Control of band gap in Al2SeS (single layer) by biaxial strain in its plane

For Al2SeS (single layer), the biaxial strain in its plane is sought at which the band gap equals 2.31 eV to within 0.02 eV. Each run uses r2SCAN+D4 in VASP 6.6.1. Structural relaxation was done separately, with PBEsol, before these calculations. Calculations are available only at 0, +1.5, +3 and +6 %.

A first calculation at 0 % gives 2.39 eV.

Settings on only one side remain after the first run, at an extreme setting, returned a value that is too high. Running +3 % next gives 2.21 eV.

A linear estimate from the last two runs places the target near +1.3 %. The closest setting that can be run is +1.5 %, and it gives 2.31 eV.

The target value 2.31 eV is reached within the tolerance, which ends the search.